Search over biaxial strain in the (0001) plane for a target density in WC (WC type)

At which biaxial strain in the (0001) plane does the density of WC (WC type) come to 15.65 g/cm³, within 0.04 g/cm³? Calculations with PET-OMat-S in UPET are used to answer this. Runs are possible at -3, -2, -1 and 0 % only, so the answer has to be one of these settings.

With the setting at 0 %, the first result is 15.38 g/cm³. With the value too low, the choice of the next setting follows from the fact that stretching a crystal usually lowers its density. It is -2 %, with a result of 15.88 g/cm³. The last two runs, joined by a straight line, point to about -1.1 %. The run is made at -1 %, the nearest available setting, with a result of 15.63 g/cm³. Here the target of 15.65 g/cm³ is met within the tolerance, after three runs in total.

In the table below, the runs described so far are listed in the order in which they were carried out.

| strain (%) | density (g/cm³) |
|---|---|
| 0 | 15.38 |
| -2 | 15.88 |
| -1 | 15.63 |